**Finding a crystal with a chosen formation energy among crystals that contain gallium**

Which of 13 crystals that contain gallium has a formation energy of -0.937 eV/atom, within 0.030 eV/atom? To find out, we calculate the formation energy of one candidate after another with MACE-MPA-0 in MACE 0.3.16. The following table lists the volume per atom of each candidate, taken from earlier calculations.

| candidate | structure | volume per atom (Å³) |
|---|---|---|
| AlGa3In4N8 | P3m1 | 13.76 |
| GaAuTe2 | R3m | 32.04 |
| Ga3In2As5 | C2 | 26.08 |
| GdGaO3 | cubic perovskite | 11.47 |
| SmGa3Au | I-4m2 | 19.85 |
| Ga2Pt | antifluorite | 18.07 |
| Al2GaIn4Sb7 | R3m | 33.36 |
| TaGa | Cmmm | 16.80 |
| Sc2AlGa3PN5 | P3 | 13.55 |
| Al2Ga3SbAs4 | R3m | 24.60 |
| ScTaGa2Pt2 | Pmc2_1 | 16.62 |
| GaCuSe2 | R-3m | 23.42 |
| Al2GaInN4 | P3m1 | 12.15 |

The choice of candidates is guided by earlier results for crystals that contain gallium, in which a larger volume per atom mostly came with a higher formation energy.

For TaGa, the first crystal calculated, the result is -0.133 eV/atom. The result lies above the target. We therefore move to a smaller volume per atom and calculate GdGaO3 (11.47 Å³), which yields -2.609 eV/atom. From a linear estimate through the last two results, the target lies near a volume per atom of 15.07 Å³. The closest remaining candidate is AlGa3In4N8, at 13.76 Å³, which gives -0.281 eV/atom. Following a straight line through the last two results, the target should lie near a volume per atom of 13.11 Å³. The closest remaining candidate, Sc2AlGa3PN5 at 13.55 Å³, gives -0.951 eV/atom. This is the crystal that was looked for, so the search ends here.